Using DD-RSH-CAM in the unnamed plane-wave code, we search for the biaxial strain in the (001) plane that brings the minimum direct gap of Sr2Sb2S3O2 (C2/m) to 1.979 eV, accepting any result within 0.010 eV. The crystal structures were relaxed beforehand with r2SCAN, a different method from the one used for these values. The available settings are -2.4, -1.2, 0, +1.2 and +2.4 %, and any answer must come from this list.

Our first calculation was done at 0 %. It gives 1.842 eV. This is too low. A single run says nothing about which way the value moves, so we tried -1.2 % as well and got 1.906 eV. From a linear estimate through the last two points, the target lies near -2.6 %. We ran the closest available setting, -2.4 %, and obtained 1.979 eV. That meets the target of 1.979 eV within the tolerance, which ends the search after three runs.

The following table gives every run from this report, listed in the order in which it was done.

```
strain (%)	minimum direct gap (eV)
0	1.842
-1.2	1.906
-2.4	1.979
```